# Searching crystals that contain molybdenum for a chosen Young's modulus

The goal was to find, among 12 crystals that contain molybdenum, a crystal with a Young's modulus of 206 GPa, give or take 6 GPa. Candidates were calculated one by one with SevenNet-l3i5 in SevenNet. For each candidate, the volume per atom was known from previous calculations. These values are collected in the following table.

| candidate | structure | volume per atom (Å³) |
|---|---|---|
| NbMo3 | Cmmm | 16.402 |
| HfMo2N3 | P-3m1 | 10.919 |
| TiAlCo8Mo2 | P3m1 | 12.109 |
| W2MoSi5Ge | Cm | 13.995 |
| MnMoB8 | P2/m | 8.096 |
| TiAlWMo | F-43m | 15.684 |
| TaNbMo2P4 | P3m1 | 15.378 |
| TaNbMo2 | P2/m | 16.985 |
| NbMoN | P3m1 | 13.047 |
| WMo3Si8 | C2/m | 13.628 |
| NbMo | CsCl type | 17.069 |
| NbMo3 | Fm-3m | 16.514 |

The choice of candidates drew on a pattern seen earlier in crystals that contain molybdenum: where the volume per atom was larger, the Young's modulus was mostly lower.

First came NbMoN, and its Young's modulus turned out to be 158 GPa.

Too low, and the search moved to a smaller volume per atom, choosing HfMo2N3 (10.919 Å³), which gave 266 GPa.

The last two points, on a straight line, placed the target at a volume per atom of about 12.101 Å³. Among those left, TiAlCo8Mo2 with 12.109 Å³ came closest. Its result was 178 GPa.

The search ended without a match. Judging by the results so far and the rule that had guided the search, the crystal we wanted should have had a volume per atom between 10.919 Å³ and 12.109 Å³, yet none of the untried candidates fell in that range. The closest result, after three runs, was that of TiAlCo8Mo2, at 178 GPa.